Which of 13 crystals of space group Imm2 has a maximum zone-centre phonon frequency without LO shift of 323 cm⁻¹, within 20 cm⁻¹? We calculate the maximum zone-centre phonon frequency without LO shift with MACE-MPA-0 in MACE 0.3.16, one candidate after another.

Previous calculations already determine the mean nearest-neighbour distance for every candidate, which the table summarises.

| candidate | mean nearest-neighbour distance (Å) |
|---|---|
| AlGa4Sb5 | 2.6830 |
| BaSrSn2S6 | 2.6660 |
| HfTiNbO6 | 2.1395 |
| BaSrSn | 3.4889 |
| Ta4Al7Co | 2.7158 |
| FeNiRuSi6 | 2.3471 |
| Ge2SeS3 | 2.4478 |
| SrZrAl2O6 | 1.9753 |
| Sc4GaIn2N7 | 2.2214 |
| BaSrZr2O6 | 2.2284 |
| Ti2NbCN2 | 2.1194 |
| CoNiIrSi6 | 2.3420 |
| MgCd3HgTe5 | 2.8597 |

For crystals of space group Imm2, earlier results link a larger mean nearest-neighbour distance to a mostly lower maximum zone-centre phonon frequency without LO shift, and the search relies on this link. For the first candidate, Ti2NbCN2, the calculation yields 626 cm⁻¹. This is too high, so we turn to a crystal with a larger mean nearest-neighbour distance: Ta4Al7Co, with 2.7158 Å, which gives 343 cm⁻¹. This crystal is the one the search looks for, so it ends here.